### Matching a chosen shear modulus within crystals of space group Cmcm

Which of these 11 crystals of space group Cmcm comes to a shear modulus of 132.1 GPa within 6.0 GPa? Candidates are taken one at a time, with PET-MAD-S 1.6 calculations in UPET 0.3.1.

The table below gives the mean nearest-neighbour distance of every candidate, taken from earlier calculations.

| candidate | mean nearest-neighbour distance (Å) |
|---|---|
| CsLi2Cl3 | 2.529 |
| Ti3TaZn2Si2 | 2.655 |
| HfTa2C3 | 2.236 |
| WSiGe | 2.625 |
| Nb2MoN3 | 2.188 |
| HfTiCu2Ge2 | 2.562 |
| MoTeO6 | 1.888 |
| Zr2HfCN2 | 2.276 |
| BaAsF | 2.599 |
| Y2TlCuS4 | 2.585 |
| CsPbI3 | 3.370 |

Earlier results for crystals of space group Cmcm show that those with a larger mean nearest-neighbour distance mostly have a lower shear modulus, which guides the choice here. A first run on Y2TlCuS4 returns a shear modulus of 32.6 GPa. As the result is below the target, the next candidate should have a smaller mean nearest-neighbour distance. MoTeO6, at 1.888 Å, comes out at 128.2 GPa. That is the one. Two runs in all.